Which of 12 crystals of space group R-3m has a longitudinal speed of sound of 5.6 km/s, to within 0.2 km/s? We calculate the longitudinal speed of sound one candidate at a time with PET-OMAD-S in UPET 0.3.1.

Below, each candidate is shown with its mean atomic mass, which is known beforehand.

| candidate | mean atomic mass (u) |
|---|---|
| Al3Ag | 47 |
| ScAl2BiN4 | 45 |
| NiCu | 61 |
| Al2PN | 25 |
| SrCa4S5 | 41 |
| AuPt | 196 |
| Ta2Nb3C5 | 70 |
| MgHfAs2 | 88 |
| RbLaO2 | 64 |
| NaGaSe2 | 63 |
| ZrHf | 135 |
| Sr2Zn4InTl | 94 |

Earlier results for crystals of space group R-3m show that those with a higher mean atomic mass mostly have a lower longitudinal speed of sound. This guides the choice of candidates. We start with ScAl2BiN4, which gives 7.2 km/s. We need a lower value, so we choose Sr2Zn4InTl with its higher mean atomic mass of 94 u. It gives 3.0 km/s. A straight line through the last two results puts the target at a mean atomic mass of about 64 u. Of the crystals left, RbLaO2 comes nearest, at 64 u, and gives 5.5 km/s. So this is the crystal that matches the target of 5.6 km/s, and the search ends.